The aim was to find which of 12 crystals that contain aluminium has a minimum direct gap of 2.846 eV to within 0.100 eV. Candidates were calculated one after another with VASP at the r2SCAN0 level. The atomic positions and cell parameters had been optimized with HSE06 before these calculations were performed. Values of the mean atomic mass, available for all candidates beforehand, are collected below.

| candidate | mean atomic mass (u) |
|---|---|
| LaAlO3 (R-3c) | 42.78 |
| Al4InSb4P (I-4) | 74.08 |
| LuYAl2O6 (P4/mmm) | 41.38 |
| AlCuO2 (R-3m) | 30.63 |
| AlGaCu2Se4 (I-4) | 67.46 |
| ScAl3N4 (P-43m) | 22.74 |
| AlGaAu2Se4 (I-4) | 100.82 |
| AlAgSe2 (I-42d) | 73.20 |
| LaLuAl2O6 (P4/mmm) | 46.38 |
| LuAl2BiO6 (P4/mmm) | 53.39 |
| Al4HgAs4Se (R3m) | 68.72 |
| Li2AlGaSe4 (I-4) | 53.31 |

Among crystals that contain aluminium, a higher mean atomic mass has been found in earlier results to go mostly with a smaller minimum direct gap, and the selection was guided accordingly. The search was started with Li2AlGaSe4, giving 4.574 eV. This result is too high, so a crystal with a higher mean atomic mass was chosen next: Al4InSb4P, whose mean atomic mass is 74.08 u. It gave 2.882 eV. With this value, the crystal sought was found, and no further candidates were examined.